The target is a lattice parameter a of 3.8949 Å for Pt (fcc), within 0.0030 Å. The setting to vary is pressure. Each run uses PET-OMAD-S in UPET. The settings at which a calculation may be performed are restricted to 0, 4, 8 and 16 GPa.

Start at 0 GPa. The result is 3.9146 Å. So far the result was too high. It is known that pressure usually shortens the lattice parameters. That pointed to 4 GPa as the next setting. The run gave 3.8956 Å. This result is within the tolerance. In total the search used two runs.